# Biaxial strain in the (001) plane needed for a given volume per atom in Mg2GeO4 (spinel)

Which biaxial strain in the (001) plane gives Mg2GeO4 (spinel) a volume per atom of 10.107 Å³, to within 0.010 Å³? PET-MAD-S 1.6 runs in UPET 0.3.1 settle this. The accessible settings are limited to 0, +0.75, +1.5 and +2.25 %.

A first run at 0 % yields 10.019 Å³. +0.75 % is chosen next, because the value is too low and stretching a crystal usually gives it more volume. It gives 10.113 Å³. The target 10.107 Å³ is met within the tolerance, and the search ends.